The biaxial strain in the (010) plane is sought at which the mean nearest-neighbour distance of Cd2Hg2Te2SeS (Pmm2) comes to 2.623 Å, within 0.001 Å. The mean nearest-neighbour distance is calculated with PBEsol in GPAW. Given: calculations can be carried out at -2.25, -1.5, -0.75 and 0 % and at no intermediate or further setting.

The first run is at −1.5 % and gives 2.629 Å. Result so far: too high. Known relation: stretching a crystal usually moves its atoms apart. Next setting accordingly: −2.25 %. Value: 2.623 Å. That meets the target of 2.623 Å within the tolerance, so no further run is needed.